### Pressure and the lattice parameter a of SnPb (I-4m2): locating a target value

Find the pressure for which the lattice parameter a of SnPb (I-4m2) equals 6.12 Å, within 0.01 Å. The calculations use PET-OMat-S and run in UPET 0.3.1. A calculation is possible at 0, 1, 2 and 4 GPa, but at no other setting.

Start with 0 GPa. The calculation returns 6.16 Å. We have a value that is too high. It is known that pressure usually shortens the lattice parameters. This points to 1 GPa as the next setting. That run gives 6.12 Å. This is within the tolerance, so the search ends.